The aim is a band gap of 0.9 eV for Si (diamond), within 0.1 eV, and the setting to vary is the thickness of a hydrogen-capped film with (001) faces. Each run is a PBEsol calculation in VASP 6.6.1. For this question I work with the settings 5.4, 8.2, 10.9 and 13.6 Å only, because those are the ones at which a run can be done.

At 8.2 Å I obtain 1.4 eV. The value is too high. With only one run I cannot yet tell in which direction to move, so I make a second run at 5.4 Å, which gives 1.9 eV.

The last step went the wrong way, so I try 10.9 Å, on the other side. It gives 1.1 eV. The value moved towards the target without reaching it, so I go further, to 13.6 Å. It gives 0.9 eV. That is within the tolerance, so I stop here.